For ScAl3 (Cu3Au type), the mean nearest-neighbour distance depends on the biaxial strain in the (110) plane. The aim is a mean nearest-neighbour distance of 2.8622 Å, within 0.0090 Å. We calculate it with PBEsol in GPAW 26.7.0. Only the settings -4.5, -3, -1.5 and 0 % can be computed. Values between them are not available.

A first calculation at -3 % yields 2.7946 Å. So far the result is too low. It is known that stretching a crystal usually moves its atoms apart. The search therefore moves to 0 %. The value there is 2.8810 Å. Since the target falls between the values at -3 % and 0 %, the next setting is -1.5 %. It yields 2.8378 Å. Neither -1.5 % nor 0 % gives a result within the tolerance, although the target of 2.8622 Å lies between them. No other setting lies in between. The closest result is 2.8810 Å, from 0 %. A straight line between the two points meets the target near -0.7 %.